Among 8 films that contain tantalum, one with an ionisation energy of 5.849 eV, within 0.070 eV, was sought. Candidates were calculated one after another with r2SCAN in VASP. Before these calculations, the structures were relaxed with PBEsol. Earlier calculations had already given the band gap for every candidate. These values are shown in the table.

| candidate | crystal structure | film | band gap (eV) |
|---|---|---|---|
| TaVO5(010) | P2_1/m | 9.3 Å | 1.4 |
| TaNbO5(010) | P2_1/m | 5.7 Å | 2.7 |
| Ta2SbN5(001) | – | 10 Å, Sb at the surface | 0.8 |
| NaTaO3(001) | Pnma | 10.9 Å | 3.4 |
| MgTa2O6(001) | P4_2/mnm | 18.4 Å | 3.2 |
| TaSi3C4(11-20) | P3m1 | 6.3 Å | 0.6 |
| Ta3N5(001) | – | 10 Å, Ta at the surface | 1.5 |
| Ta2O5(010) | – | 13 Å, O at the surface | 1.3 |

The choice of candidates followed a trend seen in earlier results for films that contain tantalum: where the band gap was larger, the ionisation energy was mostly higher as well. For TaSi3C4(11-20), the first candidate, the result was 4.695 eV. The result lay below the target. The next candidate, TaVO5(010), had a larger band gap (1.4 eV) and gave 6.639 eV. A linear estimate from the last two results placed the target near a band gap of 1.1 eV. The closest candidate left was Ta2O5(010), at 1.3 eV, which gave 5.864 eV. This crystal met the target, so the search stopped here.